The aim is to find the biaxial strain in the (0001) plane at which the density of NbCo6W (P-6m2) reaches 11.788 g/cm³, within 0.040 g/cm³. This is determined by a series of PBEsol calculations in GPAW. Within this study, a crystal can be evaluated at -2.4, -1.2, 0, +1.2 and +2.4 % only.

A first calculation is made at 0 % and returns 11.515 g/cm³. The result up to this point is too low. Given that stretching a crystal usually lowers its density, the setting -1.2 % is examined next. It gives 11.708 g/cm³. The last step moved in the right direction but not far enough. The next run is therefore made further on, at -2.4 %, and gives 11.909 g/cm³. Although 11.788 g/cm³ lies between the results for -2.4 % and -1.2 %, which are adjacent among the available settings, neither result falls within the tolerance. Of the two, -1.2 % comes closest, with 11.708 g/cm³. Interpolating linearly gives an estimate of about -1.7 %.